We determine the biaxial strain in the (001) plane at which the density of Na4BrCl3 (Pm-3m) reaches 2.46 g/cm³, within 0.01 g/cm³, using PBEsol calculations in GPAW 26.7.0. Calculations are available only at 0, +1.5, +3 and +4.5 %.

The calculation at 0 %, the starting point, gives 2.52 g/cm³. The value so far is too high. Since stretching a crystal usually lowers its density, the next run used +3 %, which gave 2.40 g/cm³.

A straight line through the last two runs reaches the target at about +1.5 %. The nearest available setting, +1.5 %, gives 2.46 g/cm³. This result lies within the tolerance, which ends the search after three runs.